Identifying a crystal with a specified bulk modulus among crystals that contain magnesium

The aim was to find which of 13 crystals that contain magnesium has a bulk modulus of 124 GPa, within 5 GPa. Candidates were calculated one after another using SevenNet-l3i5 in SevenNet.

Previous calculations give the formation energy of all candidates. They are summarised in the table that follows.

| candidate | structure | formation energy (eV/atom) |
|---|---|---|
| Mg4Hg2TeSe5 | P3m1 | −0.8454 |
| MgZnSiO4 | I2_12_12_1 | −2.4016 |
| MgZn4CdO6 | Cm | −1.5510 |
| Mg3AlGaO6 | R3m | −2.4639 |
| Mg3ZnO4 | Cmmm | −2.3534 |
| Mg14SiAs | Amm2 | 0.0087 |
| MgHgO2 | P3m1 | −1.3304 |
| MgZnPI | Pc | −0.5634 |
| MgMn2B2 | Cmmm | −0.2853 |
| Mg2ZnCd3O6 | P2/m | −1.5180 |
| Mg2Bi | I4/mmm | −0.0286 |
| Mg2Ge3O8 | P6_3mc | −1.9827 |
| Mg2Zn2Cd2S5O | Cm | −1.0255 |

The search is guided by a trend seen in earlier results for crystals that contain magnesium. In these, a higher formation energy is mostly accompanied by a lower bulk modulus. We started with Mg2ZnCd3O6, which gave 113 GPa. The value was too low. The next candidate, MgZn4CdO6, has a lower formation energy of −1.5510 eV/atom, and it gave 120 GPa. It is therefore the crystal that was looked for. The search required two runs.